## Adjusting the pressure to set the volume per atom of Ga4CdNiBi4 (C222)

In this section, the pressure was sought at which the volume per atom of Ga4CdNiBi4 (C222) reached 23.379 Å³ to within 0.080 Å³. The runs were made with PBEsol in VASP 6.6.1. Calculations could be performed at 0, 1.5, 3 and 4.5 GPa, and at these settings alone.

The first run, at 0 GPa, gave 24.013 Å³. Because pressure lowers the volume per atom, and the value up to this point was too high, 1.5 GPa was taken as the next setting. It yielded 23.371 Å³. With this value inside the tolerance, the search was complete after two runs.